Question: at which pressure does the Fermi velocity of TiWN2 (R-3m) reach 6.24 ×10⁵ m/s, within 0.01 ×10⁵ m/s? We answer this with PBEsol calculations in Quantum ESPRESSO. The list of possible settings is fixed: 0, 1.5, 3 and 6 GPa. Runs at other settings are not possible.

Starting point: 0 GPa. This gives 6.12 ×10⁵ m/s. The opening run used one end of the settings. Its value is below what we want. Only the settings on one side can help now. With 3 GPa, the result is 6.18 ×10⁵ m/s.

Drawing a straight line through the last two results gives about 6.0 GPa. The next run is at 6 GPa, the nearest option. The result is 6.24 ×10⁵ m/s. This value is close enough to the target of 6.24 ×10⁵ m/s. The search took three runs.